Tuning the mean nearest-neighbour distance of HfNi3 (P6_3/mmc) by means of the thickness of a film with (0001) faces

For HfNi3 (P6_3/mmc), we look for the thickness of a film with (0001) faces giving a mean nearest-neighbour distance of 2.5452 Å, accepting results within 0.0006 Å. The calculations use PBE in VASP 6.6.1. The permitted settings are fixed at 6.4, 8.6, 10.7 and 12.9 Å, and no other values can be requested.

We start at 12.9 Å, which gives 2.5416 Å. With the first run at the limit of the range giving too low a value, the remaining settings all lie on one side of it. Of these, 8.6 Å is taken next. The result is 2.5471 Å. With the target bracketed by 8.6 Å and 12.9 Å, the search continues at 10.7 Å. The result is 2.5455 Å. With 2.5455 Å at 10.7 Å, the target of 2.5452 Å is met and the search stops after three runs.